The search covers 14 crystals of space group P-3m1, looking for a net spin moment per atom of 1.262 μB within 0.080 μB, and each candidate is calculated individually with PBEsol in FLEUR MaX-R8.1. Here are the values of density of states near the Fermi level for the candidates, all from earlier calculations:

| candidate | DOS within 0.2 eV of the Fermi level (states/eV per atom) |
|---|---|
| CrAuTe2 | 0.369 |
| Sm2TeS2 | 3.093 |
| Co2Pd | 0.837 |
| Ti4Fe2CN | 0.632 |
| SrMn2Sb2 | 1.198 |
| Li2FeO2 | 0.344 |
| Sr2TiVTe6 | 0.779 |
| Co2Cu | 0.741 |
| Ti4Cr2CN | 0.709 |
| ZrVN2 | 0.701 |
| Fe3Co2Pd | 1.068 |
| Fe3Co2Pt | 1.054 |
| Eu3SO2 | 1.283 |
| Fe3Co2Ni | 1.225 |

Earlier results for crystals of space group P-3m1 show that those with a higher density of states near the Fermi level mostly have a larger net spin moment per atom, which helps guide the choice of the next candidate. The search begins with Fe3Co2Pd, for which the net spin moment per atom is 2.026 μB. Being too high, this calls for a candidate with a density of states near the Fermi level that is lower. Ti4Fe2CN, at 0.632 states/eV per atom, gives 0.157 μB. Following a linear estimate based on the last two results, a density of states near the Fermi level near 0.890 states/eV per atom should hit the target. Among the candidates left, Co2Pd (0.837 states/eV per atom) is nearest and gives 1.249 μB. Since this meets the target value 1.262 μB, the search is finished.